This report tracks a search: we vary the compressive stress along z for WSi2 (I4/mmm) until its shortest interatomic distance reaches 2.634 Å within 0.002 Å, calculating with PBE in the unnamed code. We restrict the search to -8, -2, -0.5, 0 and 0.5 GPa, since the setup allows runs at these settings only.

The first result is 2.605 Å, at 0 GPa. This is too low, and one run does not show which way to go, so we make a second run at -2 GPa. It gives 2.615 Å. A linear estimate from the last two runs puts the target near -5.80 GPa. We run the nearest available setting, -8 GPa, and get 2.633 Å. The value is close enough to 2.634 Å, so no further runs follow.

The table below lists all runs described above, in the order in which we made them.

| stress (GPa) | shortest distance (Å) |
|---|---|
| 0 | 2.605 |
| -2 | 2.615 |
| -8 | 2.633 |